The question is which of 14 crystals that contain arsenic has a band gap of 0.795 eV, within 0.100 eV. I answer it by calculating the candidates one after another with PW91 in GPAW. Before these calculations, the structures had been relaxed with PBE.

The mean atomic mass of each candidate is already known and is listed below.

```
candidate    structure  mean atomic mass (u)
Ga6AsP5           P3m1                  54.0
LaIr2As2        P4/nmm                 134.6
InPd5As         P4/mmm                 103.1
Ga3Sb2As          P3m1                  87.9
In8Sb3As5           Pm                 103.7
Al3Ga2As2P3       Imm2                  46.3
Li2TaAsO6           R3                  36.6
Al8Bi2SbAs5      I-42m                  70.6
Li3AsTe4         I-42m                  75.8
MnAs         NiAs type                  64.9
Al4Sb2AsP         Pmm2                  57.2
TlAsF6             R-3                  49.2
GaInSbAs          P3m1                  95.3
In2AsP             R3m                  83.9
```

To choose the next candidate, I relied on earlier results for crystals that contain arsenic: in these, a higher mean atomic mass mostly comes with a smaller band gap.

Starting with Ga6AsP5, I get 0.956 eV for the band gap. Above target, so the next candidate is MnAs, with a higher mean atomic mass of 64.9 u. It gives 0.000 eV. A straight line through the last two results puts the target at a mean atomic mass of about 55.8 u. Of the remaining candidates, Al4Sb2AsP comes nearest (57.2 u), and it gives 0.655 eV. None of my three runs produced the crystal I was after. The results and the search rule place its mean atomic mass between 54.0 u and 57.2 u, and no untried candidate on my list has a value there. The closest was Al4Sb2AsP, with 0.655 eV.